At which share of In replaced by Al does the formation energy of GaInSb2 (Cm) reach -0.0788 eV/atom, within 0.0020 eV/atom? This is answered here by calculations with PBEsol in VASP 6.6.1. The data set covers the settings 0, 25, 50, 75 and 100 % and no others.

At 0 %, the starting point, the result is -0.0645 eV/atom.

The search began at one boundary of the settings, where the value proved too high. Moving to the only side left, it tries 25 % and finds -0.0691 eV/atom.

A linear estimate from the last two results puts the target near 78 %. We run the closest available setting, 75 %, and obtain -0.0878 eV/atom.

A straight line through the last two runs reaches the target at about 51 %. The nearest available setting is 50 %, which gives -0.0793 eV/atom.

At 50 % the result, -0.0793 eV/atom, lies close enough to -0.0788 eV/atom, and the search ends after four runs.